### Screening crystals that contain lead for a chosen Young's modulus

This search covers 15 crystals that contain lead. The target is a Young's modulus of 196 GPa, within 7 GPa, and each candidate gets its own PBEsol run in VASP 6.6.1. We already have the mean nearest-neighbour distance of every candidate from earlier calculations. The table shows them.

\begin{tabular}{lrr}
\hline
candidate & structure & mean nearest-neighbour distance (Å) \\
\hline
CdPb2S3 & P-3m1 & 2.84 \\
SiGe2PbO8 & Cmmm & 1.87 \\
BaPbO3 & cubic perovskite & 2.32 \\
Pb2HN & R-3m & 2.54 \\
SiPb & zinc blende & 2.68 \\
Sc3AlPb & Pm-3m & 2.74 \\
AgPb3 & Cu3Au type & 3.35 \\
PbSbS2Br & C2/m & 2.72 \\
Pb3BPO3 & P6\_3/mmc & 2.03 \\
Pb4Te2SeS & Pmmm & 3.10 \\
Ba3PbF8 & Pm-3m & 2.60 \\
PbO2 & Pbcn & 2.14 \\
Sr2HfPbO6 & Fm-3m & 2.22 \\
SnPbSeS & Pmm2 & 2.86 \\
TiNbPb2O6 & P4/mmm & 2.13 \\
\hline
\end{tabular}

We use a trend from earlier results for crystals that contain lead: where the mean nearest-neighbour distance is larger, the Young's modulus is mostly lower.

For SiGe2PbO8, the first candidate, the Young's modulus is 276 GPa.

Since the result is too high, the next candidate has a larger mean nearest-neighbour distance: BaPbO3, at 2.32 Å, giving 166 GPa.

A line through the last two points suggests a mean nearest-neighbour distance of roughly 2.20 Å. Among those left, Sr2HfPbO6 is closest at 2.22 Å and gives 192 GPa.

This crystal is the one we were looking for.